# The thickness of a film with (11-20) faces at which InAlSb2 (P3m1) reaches a chosen ionisation energy

At which thickness of a film with (11-20) faces does the ionisation energy of InAlSb2 (P3m1) reach 4.967 eV, within 0.020 eV? To answer this I ran calculations with PBEsol in VASP. The calculations can only be carried out at 4.5, 6.7, 8.9 and 11.2 Å, so the answer is limited to these settings.

The first run, at 4.5 Å, gave 5.206 eV.
With the extreme setting of the first run giving too high a result, every remaining candidate lay on a single side of it. Of these, 8.9 Å was tried next, and the calculation returned 4.923 eV.
The results at 4.5 Å and 8.9 Å bracket the target. The next run, at 6.7 Å between them, gave 4.976 eV.
As this is within the tolerance, no further runs were needed. The search took three runs in total.